**Screening crystals that contain germanium by band gap**

Which of 11 crystals that contain germanium has a band gap of 1.595 eV, within 0.080 eV? The band gap is calculated with optB88-vdW in SIESTA 5.4.2, one candidate at a time. Structure relaxation was done separately, with PBE+D3(BJ), ahead of the calculations reported here.

Each candidate's mean atomic mass is already available. Here they are.

| candidate | mean atomic mass (u) |
|---|---|
| Ge2CO2 (I-4m2) | 37.85 |
| SiGe3C2O4 (C2) | 33.40 |
| Hg2GeO4 (Fddd) | 76.83 |
| SiGeCO2 (C222_1) | 28.94 |
| Ge4Te3S5 (Pm) | 69.47 |
| SiGeN2 (P3m1) | 32.18 |
| SiGeP2 (P3m1) | 40.67 |
| Si3GeC2O4 (C2) | 24.49 |
| SiGeSb2 (R3m) | 86.06 |
| Ge5Se3S7 (P3m1) | 54.97 |
| ZnAl2GeO6 (P-3m1) | 28.80 |

Among crystals that contain germanium, a higher mean atomic mass has mostly gone with a smaller band gap in earlier results. That is used here to pick candidates. For the first candidate, Ge2CO2, the calculated band gap is 1.306 eV. Since the value falls short, we turn to SiGeN2, with a lower mean atomic mass of 32.18 u. The result is 1.532 eV. This is the crystal we were looking for, found after two runs.